Question: which of 13 crystals that contain nitrogen has a band gap of 1.803 eV, within 0.080 eV? Band gap was calculated one candidate at a time with PBE+D3(BJ) in GPAW. The input structures are PBEsol-relaxed. Mean atomic mass is available for all candidates beforehand:

```
candidate          mean atomic mass (u)
InAlN2 (P-6m2)                    42.45
In2AsN (P-4m2)                    79.64
Sn3N4 (P6_3/m)                    58.88
GaIn4Sb3N2 (Imm2)                 92.23
Ga3B3AsN5 (Cm)                    32.21
Ga4As2PN (I-42m)                  59.21
ZnGeN2 (Pna2_1)                   41.51
ZnPbPN (P3m1)                     79.39
GaN (zinc blende)                 41.87
Ga4As2PN (Aem2)                   59.21
Sr3InN3 (P6_3/m)                  59.96
Ge3N4 (P31c)                      39.13
Al2GaIn3N6 (P31m)                 46.02
```

Among crystals that contain nitrogen, a higher mean atomic mass has mostly gone with a smaller band gap in earlier results, so the search uses that.

1. The first run, for In2AsN, gives 0.000 eV.
2. The result is too low. ZnGeN2, whose mean atomic mass is 41.51 u and so lower, gives 1.914 eV.
3. Linear estimate from the last two points: mean atomic mass about 43.72 u. Nearest candidate left: InAlN2 at 42.45 u. Result: 0.744 eV.
4. That is below target. Next is GaN, with a lower mean atomic mass of 41.87 u. Result: 1.837 eV.

This crystal meets the target within the tolerance. Total: four runs.